**Search among crystals that contain arsenic for a specified Fermi velocity**

We sought, among 9 crystals that contain arsenic, a crystal with a Fermi velocity of 3.7 ×10⁵ m/s, within 0.1 ×10⁵ m/s. The Fermi velocity was calculated for one candidate at a time with PBE+D3(BJ) in VASP.

Earlier calculations provide the volume per atom for every candidate. These values are collected in the following table.

| candidate | volume per atom (Å³) |
|---|---|
| InAuAsCl (P3m1) | 29.2 |
| AlCuAsI (R3m) | 22.5 |
| InAuAsBr (P3m1) | 30.2 |
| NbAsI (P3m1) | 22.9 |
| TaAsI (P3m1) | 23.3 |
| CdHgAsCl (P3m1) | 30.0 |
| InBAsN (Cm) | 17.1 |
| InAuAsI (P3m1) | 29.4 |
| GaSbAs2 (P3m1) | 27.8 |

The choice of the next candidate draws on earlier results for crystals that contain arsenic, in which a larger volume per atom was mostly accompanied by a lower Fermi velocity.

We began with InAuAsBr, obtaining a Fermi velocity of 3.4 ×10⁵ m/s. Being below the target, this result points to a smaller volume per atom. InAuAsCl, with 29.2 Å³, was therefore calculated next and gives 4.0 ×10⁵ m/s. The value lies above the target. The next candidate, CdHgAsCl, has a larger volume per atom of 30.0 Å³ and yields 3.6 ×10⁵ m/s. This crystal meets the requirement, and no further candidates were examined.